This memo reports a search for the biaxial strain in the (001) plane at which GeSe2 (I-42d) has a density of 4.43 g/cm³, to within 0.01 g/cm³. All runs use r2SCAN in the unnamed code. Runs are available only at 0, +0.8, +1.6 and +2.4 %.

A first calculation at 0 % returns 4.53 g/cm³. At this stage the value is too high. Given that stretching a crystal usually lowers its density, +0.8 % is the setting to try. It returns 4.49 g/cm³. The last step went the right way but not far enough, so +1.6 %, further on, is next. It gives 4.46 g/cm³. Drawing a straight line through the last two results puts the target near +2.40 %. At +2.4 %, the nearest setting available, the result is 4.43 g/cm³. That is within tolerance of the target, so the search stops here.

Below is the complete list of runs, kept in the order they were performed.

\begin{tabular}{lr}
\hline
strain (\%) & density (g/cm³) \\
\hline
0 & 4.53 \\
0.8 & 4.49 \\
1.6 & 4.46 \\
2.4 & 4.43 \\
\hline
\end{tabular}